Density of CoAg (R-3m) as a function of strain along [0001] under uniaxial stress

The strain along [0001] under uniaxial stress at which CoAg (R-3m) has a density of 10.074 g/cm³ (tolerance 0.009 g/cm³) is determined from a series of PBEsol calculations with VASP. Calculations are available only at 0, +0.75, +1.5 and +2.25 %.

The first run, at 0 %, gives 10.102 g/cm³.

It is known that stretching a crystal usually lowers its density. As the value so far is too high, the search continued with +0.75 %. The result was 10.058 g/cm³. The search ends without a match. Settings 0 % and +0.75 % are neighbours and their results enclose 10.074 g/cm³, yet both fall outside the tolerance. Closest: +0.75 %, 10.058 g/cm³. Interpolated setting for the target: about +0.48 %.